We want the pressure at which the lattice thermal conductivity at 300 K of P3N5 (Imm2) comes to 88.83 W/(m K), give or take 2.00 W/(m K), and we are finding it with PET-OMat-S in UPET. We can carry out the calculations at 0, 4, 8 and 16 GPa, and at no other settings.

Starting from 0 GPa, we get 71.35 W/(m K). A value that is too low from the very end of the range narrows things down to one side. Our next run therefore used 4 GPa, and it returned 80.12 W/(m K). The linear estimate from the two most recent runs is about 8.0 GPa, so we went to the nearest available setting, 8 GPa. That gives 88.29 W/(m K). This is close enough to the target of 88.83 W/(m K), and we stop after three runs.